The aim was to identify, among 13 crystals with the zinc-blende structure, a crystal whose lattice parameter a equals 5.83 Å to within 0.07 Å. Calculations at the r2SCAN level were run with GPAW for one candidate at a time.

Known values of the mean atomic mass for the candidates are listed as follows.

| candidate | mean atomic mass (u) |
|---|---|
| AlSb | 74 |
| AgBr | 94 |
| AlN | 20 |
| HgS | 116 |
| CdO | 64 |
| AlAs | 51 |
| YTe | 108 |
| GaN | 42 |
| AlP | 29 |
| MgS | 28 |
| NbGe | 83 |
| RhTe | 115 |
| TiSb | 85 |

Earlier results for crystals with the zinc-blende structure show that those with a higher mean atomic mass mostly have a larger lattice parameter a. This is used to guide the choice of candidates.

1. The calculations began with AlAs, whose lattice parameter a came out as 5.68 Å.
2. A result below the target was obtained, so CdO was selected, having a higher mean atomic mass of 64 u. The calculation gave 5.07 Å.
3. The result for CdO moved away from the target, contrary to the rule of thumb. The mean atomic mass is therefore not the only factor, and the search was continued. A result below the target was obtained, so YTe was selected, having a higher mean atomic mass of 108 u. The calculation gave 6.84 Å.
4. A linear estimate from the last two results indicated a mean atomic mass of about 83 u. The nearest remaining candidate, NbGe (83 u), yielded 5.82 Å.

The target of 5.83 Å is thus met within the tolerance, and the search is concluded after four runs.